For Mg2C3 (Pnnm), the question was which biaxial strain in the (001) plane would bring the maximum zone-centre phonon frequency without LO shift to 1779.1 cm⁻¹, within 2.0 cm⁻¹. Runs with LDA in the unnamed plane-wave code were made to settle it. Calculations were limited to the settings -3.6, -2.4, -1.2 and 0 %.

The first run, at −1.2 %, gave 1792.8 cm⁻¹. Too high, but one run alone did not reveal which way to move. A run at −3.6 % followed and gave 1818.8 cm⁻¹.

From the last two runs, a linear estimate put the target at about +0.1 %. The nearest setting we could use was 0 %. It gave 1778.5 cm⁻¹. The result was close enough to 1779.1 cm⁻¹, within the tolerance, and the search stopped here.